At what biaxial strain in the (001) plane does the volume per atom of ZnAg (CsCl type) come to 16.28 Å³? A result within 0.01 Å³ is accepted, and each run is made with PBE in CP2K 2026.2. The settings at which a calculation may be performed are restricted to -2.25, -1.5, -0.75 and 0 %.

First, the calculation is carried out at 0 %. The result is 16.32 Å³. It is known that stretching a crystal usually gives it more volume. With the current value too high, the setting is therefore moved to -1.5 %, and 16.25 Å³ is obtained. From a linear estimate based on the last two results, the target should be reached near -0.86 %. The run is therefore made at -0.75 %, the closest setting available, and 16.28 Å³ is obtained. Since this lies within the tolerance, no further run is needed.